Our target is a density of 6.51 g/cm³ for LaAlO3 (cubic perovskite), within 0.01 g/cm³. We vary the strain along [110] under uniaxial stress and calculate each setting with r2SCAN in VASP 6.6.1. We restrict the search to 0, +1, +2 and +3 %, since these are the only settings at which a run is possible.

A first calculation at 0 % gives 6.56 g/cm³. So far the result is too high. We know that stretching a crystal usually lowers its density. This points us to +2 %, and the run there gives 6.48 g/cm³. A linear estimate from the last two runs points to about +1.3 %. We run at +1 %, the closest setting we have, and get 6.52 g/cm³. This is within the tolerance, so the search stops here.